This section determines the thickness of a film with (110) faces at which ZnSe (zinc blende) attains a band gap of 2.43 eV, within 0.04 eV, using LDA+U calculations carried out in VASP. Relaxation of the crystal structures had been carried out with PBE before the present calculations. Calculations are available at 4.1, 8.1, 12.2 and 16.2 Å and at no other settings.

At 16.2 Å, the starting point, the result is 1.55 eV. Too low a value from the first run, made at the end of the available range, leaves only one direction open. The next run therefore uses 12.2 Å and gives 1.67 eV. The change was right in direction but too small. A run at 8.1 Å, further along, yields 1.87 eV. That step was in the right direction, though too short. Going on to 4.1 Å gives 2.44 eV. That is close enough to the target of 2.43 eV, so no further run is needed.